## Tuning the band gap of Pt2SnS6 (P-31m) by biaxial strain in the (0001) plane

At which biaxial strain in the (0001) plane does the band gap of Pt2SnS6 (P-31m) come to 0.942 eV, to within 0.030 eV? This question is addressed through LDA calculations carried out in GPAW 26.7.0. Before the present calculations, PBE+D3(BJ) had been used to relax the crystal structures. Calculations can be carried out only at the following settings: -2, -1, 0, +1 and +2 %.

The initial run was made at 0 % and produced 0.784 eV. The value falls short of the target, but from one run it cannot be told which way to go. A second calculation at +1 % was carried out for this reason and yielded 0.638 eV.

A linear estimate from the last two results places the target at about -1.1 %. The run was made at -1 %, the closest setting available, and yielded 0.936 eV. This lies within the tolerance of the target, and the search is concluded after three runs.